The ionisation energy of CdCl2 (P-4m2) and the number of layers needed to reach a given value

Using PBE+D3 in Quantum ESPRESSO, we search for the number of layers at which the ionisation energy of CdCl2 (P-4m2) equals 7.82 eV to within 0.01 eV. The geometries entering these calculations come from a prior relaxation with r2SCAN+D3(BJ). The calculations, however, can be carried out only at 1, 2, 3 and 5 layers, so any answer has to come from among these settings.

At 2 layers, the first calculation gives a value of 7.85 eV.

That lies above the target. With only one run we do not yet know which way to move, so we add a run at 3 layers, which yields 7.82 eV.

The result therefore lies close enough to the target of 7.82 eV, and we stop after two runs.